# Density among crystals of three elements

We looked for a crystal among 12 crystals of three elements whose density is 7.84 g/cm³, with a tolerance of 0.20 g/cm³. Each candidate was calculated in turn with PET-OMat-S in UPET. For every candidate the mean atomic mass is already known, and we list it here.

| candidate | structure | mean atomic mass (u) |
|---|---|---|
| Ba2TiO4 | I4/mmm | 55.22 |
| HfNbGa4 | Pmmm | 91.71 |
| WSO6 | P4/mmm | 38.99 |
| Ga2SbP | R-3m | 73.05 |
| SrLaBi | I4/mmm | 145.17 |
| ZnReS4 | P2/m | 63.31 |
| Lu3InN | Pm-3m | 130.75 |
| Al6Co2Ni | P-31m | 37.61 |
| Pb6SeS5 | P-3m1 | 123.54 |
| FeRu5Sn6 | C2/m | 106.12 |
| InAlN2 | C2 | 42.45 |
| Zn3CdS4 | P3m1 | 54.60 |

To pick candidates, we used a trend from earlier results for crystals of three elements. There, a higher mean atomic mass mostly comes with a higher density.

First we calculated Lu3InN: 10.58 g/cm³. This is higher than we want, so we went to Ga2SbP, whose mean atomic mass of 73.05 u is lower. We get 5.86 g/cm³. Following a straight line through the last two points, the target should be at a mean atomic mass of roughly 97.25 u. HfNbGa4 (91.71 u) is the closest remaining candidate, and it gives 8.79 g/cm³. So the search stops here. To reach the target of 7.84 g/cm³, the mean atomic mass would need to lie between 73.05 u and 91.71 u, judging from our results and the rule behind the search. None of the untried candidates has a mean atomic mass in that window. The nearest result came from HfNbGa4, at 8.79 g/cm³.